The electron affinity was to come to 4.843 eV, within 0.080 eV, for one of 13 films with (11-20) faces. The candidates were calculated singly with HSE06@PBE in GPAW 26.7.0. Relaxation of the structures had been done with PBEsol, ahead of the calculations listed here.

The candidates, with their band gap from earlier calculations, were as follows.

```json
[
  {"candidate": "YHSe(11-20)", "crystal structure": "P-6m2", "film": "3.8 Å", "band gap (eV)": 1.99},
  {"candidate": "SiGe(11-20)", "crystal structure": "wurtzite", "film": "3.9 Å, H-capped", "band gap (eV)": 3.68},
  {"candidate": "La2SO2(11-20)", "crystal structure": "P-3m1", "film": "8.0 Å", "band gap (eV)": 3.77},
  {"candidate": "ZnSiN2(11-20)", "crystal structure": "R-3m", "film": "8.5 Å", "band gap (eV)": 2.60},
  {"candidate": "MgO(11-20)", "crystal structure": "wurtzite", "film": "8.3 Å", "band gap (eV)": 4.69},
  {"candidate": "ZnS(11-20)", "crystal structure": "wurtzite", "film": "11.3 Å", "band gap (eV)": 3.79},
  {"candidate": "Al2BAs3(11-20)", "crystal structure": "P3m1", "film": "9.5 Å", "band gap (eV)": 1.14},
  {"candidate": "Mg2SeS(11-20)", "crystal structure": "R-3m", "film": "5.6 Å", "band gap (eV)": 1.35},
  {"candidate": "KBiS2(11-20)", "crystal structure": "R-3m", "film": "12.3 Å", "band gap (eV)": 2.51},
  {"candidate": "Al3SbAs2(11-20)", "crystal structure": "P3m1", "film": "6.2 Å", "band gap (eV)": 0.66},
  {"candidate": "AlIn3N4(11-20)", "crystal structure": "P3m1", "film": "3.4 Å", "band gap (eV)": 2.30},
  {"candidate": "AlP(11-20)", "crystal structure": "wurtzite", "film": "17.4 Å", "band gap (eV)": 2.56},
  {"candidate": "CdHgS2(11-20)", "crystal structure": "R3m", "film": "8.3 Å", "band gap (eV)": 1.99}
]
```

Earlier results for films with (11-20) faces showed that those with a larger band gap mostly had a smaller electron affinity. This guided the choice of candidates. AlIn3N4(11-20) came first and gave an electron affinity of 4.001 eV. Being too low, the result pointed to a smaller band gap. Mg2SeS(11-20) (1.35 eV) was calculated next and gave 3.860 eV. With Mg2SeS(11-20), the result moved away from the target despite its band gap. The rule of thumb did not hold here, and the search went on. Since the value fell short of the target, Al3SbAs2(11-20), with its smaller band gap of 0.66 eV, was taken next, giving 4.820 eV. The crystal sought had been found, after three runs.